Calculations with LAK in VASP 6.6.1 were used to find the biaxial strain in the (001) plane at which Na2TaNbO6 (P4/mmm) has a minimum direct gap of 2.75 eV, within 0.02 eV. The geometries come from an earlier relaxation with PBEsol. The accessible settings are restricted to -4.5, -3, -1.5 and 0 %.

The initial run at 0 % resulted in 2.70 eV. Starting at the limit of the range, the first run gave too low a value. The remaining settings all lie on one side of it. Of these, −3 % comes next. Its run gives 2.86 eV. A linear estimate from the last two runs places the target near −0.9 %. We used the nearest available setting, −1.5 %, and obtained 2.78 eV. No available setting meets the tolerance. The results for −1.5 % and 0 %, two adjacent settings, lie on either side of 2.75 eV. The better of these is −1.5 %, giving 2.78 eV. Interpolating linearly between them, the target would be reached at about −0.9 %.